Determination of the biaxial strain in the (110) plane at which RbHf2GaO6 (P4/mmm) attains a prescribed volume per atom

For RbHf2GaO6 (P4/mmm), the biaxial strain in the (110) plane is sought at which the volume per atom amounts to 14.959 Å³, with a tolerance of 0.050 Å³. Calculations with PBEsol in VASP 6.6.1 serve to find it. The settings open to calculation are restricted to 0, +1.5, +3 and +4.5 %.

A value of 15.310 Å³ results from the first run, at +4.5 %. The value obtained so far is too high. Since stretching a crystal usually gives it more volume, the next run is made at +1.5 %, which gives 14.653 Å³. From a straight line through the two most recent results, the target is expected at about +2.9 %. At +3 %, the closest setting available, 14.977 Å³ is obtained. With 14.977 Å³ at +3 %, the target is met, and no further runs are needed.